The question addressed is which of 11 crystals of space group Pmm2 has an effective hole mass of 1.470 mₑ, within 0.050 mₑ. The effective hole mass is calculated one candidate at a time with PBE in GPAW 26.7.0.

The following table lists the band gap of the candidates, taken from earlier calculations.

| candidate | band gap (eV) |
|---|---|
| CaZr2SnO6 | 2.9 |
| YScAl2N4 | 0.8 |
| Pb2SeS | 0.4 |
| Cs2Pb2I3Br3 | 1.6 |
| Li2Ag2BrCl3 | 2.0 |
| YAgSO | 0.7 |
| Al3AsP2 | 1.3 |
| Cd8Te6SeS | 0.5 |
| Zr3HfS8 | 0.9 |
| Hf3SnO8 | 2.7 |
| BaSrTi2O6 | 1.8 |

The selection is guided by a trend seen in earlier results for crystals of space group Pmm2: where the band gap is larger, the effective hole mass is mostly larger as well. A first calculation was made for YAgSO, giving 1.086 mₑ. Since the result was too low, Al3AsP2 was chosen next for its larger band gap of 1.3 eV. A value of 0.421 mₑ was obtained. Contrary to the rule of thumb, Al3AsP2 gave a value further from the target, which shows that the band gap does not decide the matter alone. The search was then continued. To bring the result up, a candidate with a larger band gap is needed. The next calculation is for CaZr2SnO6, with a band gap of 2.9 eV, and gives 1.444 mₑ. With this result, the crystal sought is identified, and the search is stopped.